Crystals that contain yttrium: looking for a given effective hole mass

The task is to find which of 10 crystals that contain yttrium has an effective hole mass of 0.4 mₑ, within 0.1 mₑ. We calculate the effective hole mass for one candidate at a time with PBE in VASP. The geometries come from an earlier relaxation with PBEsol.

The table below lists the band gap of each candidate, taken from earlier calculations.

```
candidate,structure,band gap (eV)
Y2Si2O7,C2/m,4.97
YNbO4,P-4m2,1.70
LaYNb2O8,C2,3.61
YSc2In2N5,R-3m,1.33
Y3ScGa4In4N12,P3m1,1.28
YSc2Ga2N5,R-3m,0.96
YAlGa2N4,Pm,1.34
Y2InN3,C2/m,1.58
YAlO3,Imma,4.43
YSc2Al2N5,R-3m,0.42
```

Among crystals that contain yttrium, a larger band gap mostly goes with a larger effective hole mass, according to earlier results. That helps us decide which candidate to try.

First we calculate YNbO4 and get 1.4 mₑ.

We are above the target. The next crystal, YSc2Al2N5, has a smaller band gap (0.42 eV) and gives 0.4 mₑ.

This crystal meets the target of 0.4 mₑ within the tolerance, so we stop after two runs.